Adjusting the pressure to obtain a given mean nearest-neighbour distance in MoP (WC type)

To find the pressure for which the mean nearest-neighbour distance of MoP (WC type) is 2.4209 Å (within 0.0020 Å), I ran a series of rSCAN calculations in GPAW 26.7.0. Only 0, 2.5, 5 and 10 GPa can be used as settings.

At 0 GPa, the first calculation yields 2.4526 Å. I found the value to be too high. As pressure usually brings the atoms closer together, the next setting to try was 2.5 GPa, and it gave 2.4442 Å.

A straight line through the last two runs reaches the target at about 9.4 GPa. The nearest available setting is 10 GPa, which gives 2.4213 Å. That is close enough to the target of 2.4209 Å, and no further runs were needed.